Picking one of the films that contain cadmium by its ionisation energy

Our candidates are 12 films that contain cadmium. The goal is an ionisation energy of 4.3 eV, within 0.1 eV. Each calculation uses r2SCAN in the unnamed code and covers one crystal. The crystal structures were relaxed beforehand with a different method, PBEsol. First, the band gap of every candidate. Earlier calculations give these values:

| candidate | crystal structure | film | band gap (eV) |
|---|---|---|---|
| Zn2Cd2TeS3(11-20) | P3m1 | 10.1 Å | 1.63 |
| SrCaCd4Sb4(010) | C2/m | 4.7 Å | 1.56 |
| CdTe(110) | zinc blende | 11.5 Å | 1.80 |
| Cd4As2S(11-20) | P3m1 | 11.1 Å | 0.77 |
| MgCdSeS(11-20) | P3m1 | 8.3 Å | 2.86 |
| CaCdGeP2(11-20) | P6_3mc | 4.0 Å | 0.67 |
| CdSnO3(11-20) | R-3 | 5.5 Å | 1.84 |
| Zn3CdO4(11-20) | P3m1 | 4.9 Å | 1.68 |
| Cd2H2BrClO2(11-20) | P3m1 | 5.5 Å | 3.23 |
| RbCd4As3(11-20) | R-3m | 8.9 Å | 0.42 |
| TiCdCu2S4(100) | I-42m | 8.2 Å | 0.70 |
| Ca3CdO4(110) | P4/mmm | 4.8 Å | 2.34 |

We can lean on earlier results for films that contain cadmium. In those, crystals with a larger band gap mostly had a higher ionisation energy. The choice follows this trend.

1. First up is TiCdCu2S4(100), with an ionisation energy of 6.3 eV.
2. That is too high. So next we pick a crystal with a smaller band gap: RbCd4As3(11-20), at 0.42 eV. It gives 4.3 eV.

So the search ends here, after two runs. This is the crystal we wanted.